### Adjusting thickness of a hydrogen-capped film with (11-20) faces to reach a chosen electron affinity in SiC (wurtzite)

Calculations with PBE in VASP 6.6.1 were used to find the thickness of a hydrogen-capped film with (11-20) faces that brought the electron affinity of SiC (wurtzite) to 2.100 eV, within 0.020 eV. Geometry: relaxed with PBEsol prior to the calculations recorded here. Only the settings 6.2, 7.7, 9.2 and 10.8 Å were available for runs.

Started at 10.8 Å. Result: 2.259 eV.

The result of the first run, made at an end of the range of settings, was too high. That left only the settings on one side. 9.2 Å was tried next and gave 2.248 eV.

The change went toward the target but did not reach it. A run further on, at 6.2 Å, gave 1.892 eV.

Since the target fell between the runs at 6.2 Å and 9.2 Å, a run at 7.7 Å was made next. Result: 2.109 eV.

The result lay within the tolerance, so the search stopped there.